### A chosen volume per atom sought among crystals of two elements

Sought among 11 crystals of two elements: a volume per atom of 50.97 Å³, within 0.50 Å³. Candidates are calculated one at a time with PBE+D3 in JDFTx. The candidates with their known mean atomic mass:

| candidate | structure | mean atomic mass (u) |
|---|---|---|
| HfO2 | fluorite | 70.2 |
| PtS2 | CdI2 type | 86.4 |
| SnO | P4/nmm | 67.4 |
| HfC | rock salt | 95.3 |
| SiC | wurtzite | 20.0 |
| ZrB2 | P6/mmm | 37.6 |
| MoSi2 | I4/mmm | 50.7 |
| CaSi2 | R-3m | 32.1 |
| MnSe | rock salt | 67.0 |
| CsI | CsCl type | 129.9 |
| SnAs | rock salt | 96.8 |

In earlier results for crystals of two elements, mean atomic masses and volumes per atom mostly rise together: a higher mean atomic mass usually means a larger volume per atom. This guides the choice. MoSi2 first. Its volume per atom comes out as 13.26 Å³. Below the target, so a higher mean atomic mass is tried next. CsI, at 129.9 u, gives 50.63 Å³. This crystal is the one looked for, and the search ends here.